Target: a formation energy of -3.080 eV/atom, within 0.100 eV/atom, among 8 crystals that contain hafnium. Candidates are run one by one with revPBE in VASP. Each candidate's mean atomic mass is known beforehand, as listed below.

| candidate | structure | mean atomic mass (u) |
|---|---|---|
| Sr2HfPbO6 | Fm-3m | 65.7 |
| HfMoC | P3m1 | 95.5 |
| KHf2BiO6 | Amm2 | 70.1 |
| KLaHf2O6 | Amm2 | 63.1 |
| Hf2TaWN2 | P4mm | 125.0 |
| Hf2Si2PBr | P4mm | 87.3 |
| KScHf2O6 | Amm2 | 53.7 |
| Hf2Si2PI | P4mm | 95.2 |

The choice is guided by earlier results for crystals that contain hafnium: where the mean atomic mass is higher, the formation energy is mostly higher as well.

HfMoC is run first and yields -0.467 eV/atom. Too high, so next is KLaHf2O6, with its lower mean atomic mass (63.1 u). It comes out at -3.146 eV/atom. This crystal is the one looked for, found after two runs.